We want the thickness of a film with (0001) faces at which SnO2 (P3_121) has an ionisation energy of 7.401 eV, with a tolerance of 0.030 eV. Each run is a PBE calculation in Quantum ESPRESSO. For this question, the set of allowed settings is fixed: 6.4, 8.5, 10.6 and 12.8 Å.

We start at 8.5 Å. The result is 7.537 eV. This is too high. One run does not show which direction to go, so a second run is made at 6.4 Å. It gives 8.035 eV. The direction was wrong, so the next setting is on the other side: 10.6 Å. It gives 7.484 eV. The direction was right, but the step was too small. A run at 12.8 Å, further in the same direction, gives 7.380 eV. No further runs are needed, because this value is within the tolerance. In total, the search took four runs.